**The minimum direct gap of SnSiO4 (Cmmm) as a function of strain along [001] under uniaxial stress, with a search for a target value**

For SnSiO4 (Cmmm), I want the strain along [001] under uniaxial stress that puts the minimum direct gap at 3.685 eV, within 0.005 eV. The runs use HSE06@PBE in GPAW 26.7.0. I used structures that had been relaxed beforehand with PBE. Only the settings -1, -0.5, 0, +0.5 and +1 % can be calculated here.

I start at 0 %, which gives 3.664 eV. The result lies below the target, but the direction is not yet clear from one run, so I try -1 %. That gives 3.714 eV. A linear estimate from the last two runs puts the target near -0.42 %, so I run at -0.5 %, the closest available setting. It gives 3.688 eV. This result is within the tolerance, which ends the search after three runs.